Which of 10 crystals that contain germanium has a minimum direct gap of 1.361 eV, within 0.200 eV? Candidates are calculated one at a time with HSE06@PBE in GPAW 26.7.0. The crystal structures had been relaxed with r2SCAN before these calculations. The following table gives the known mean atomic mass of every candidate.

```
candidate           mean atomic mass (u)
Si5Ge7N16 (P1)                      31.2
Si3Ge2Sn (P3m1)                     58.0
SiGeN2O (Cc)                        28.9
MgGeP2 (Pna2_1)                     39.7
HfSi2Ge4SnO16 (Cm)                  37.5
GeClF (P4/nmm)                      42.4
SiGe5N8 (R-3m)                      35.9
Ge3Sn3N8 (C2)                       49.0
ZrSi2GeO8 (I-42m)                   29.0
ZrSi2Ge4SnO16 (Cm)                  33.9
```

Among crystals that contain germanium, a higher mean atomic mass has mostly gone together with a smaller minimum direct gap in earlier results, and the choice was made accordingly. Starting with MgGeP2, the calculated minimum direct gap is 2.349 eV. Too high a value calls for a higher mean atomic mass. The next candidate, Ge3Sn3N8 with 49.0 u, gives 1.879 eV. From the last two results, a linear estimate gives roughly 59.2 u for the mean atomic mass. The candidate left that comes nearest is Si3Ge2Sn (58.0 u). It gives 0.803 eV. Based on the results and the rule used to guide the search, the crystal sought should have a mean atomic mass between 49.0 u and 58.0 u. None of the remaining candidates falls within these limits, so the search was stopped. The nearest value came from Ge3Sn3N8 (1.879 eV).